## Picking a crystal with a set density from crystals of space group R-3

Among 10 crystals of space group R-3, which one reaches a density of 5.621 g/cm³, within 0.100 g/cm³? Candidates are calculated one by one with PBE in CP2K 2026.2.

Already known for every crystal is the mean atomic mass, given in the table below.

```
candidate	mean atomic mass (u)
KAsF6	28.5
Na2NbBiO6	44.4
TiHgB2O6	36.6
NbBiH2O6	40.0
Al10CoMo	35.4
LiAsF6	24.5
AgNbO3	49.8
Na2MoSnO6	35.7
CaTiO3	27.2
Y6MoO12	43.2
```

For crystals of space group R-3, earlier results suggest that a higher mean atomic mass usually comes with a higher density, so the choice follows that trend.

I began with NbBiH2O6 and got a density of 6.675 g/cm³. To bring the value down, Al10CoMo is next, as its mean atomic mass is lower (35.4 u). The result is 3.882 g/cm³. Drawing a straight line through the last two points, the target sits near a mean atomic mass of 38.3 u. The closest remaining candidate is TiHgB2O6 at 36.6 u, which gives 5.583 g/cm³. This crystal matches 5.621 g/cm³ within tolerance, which ends the search.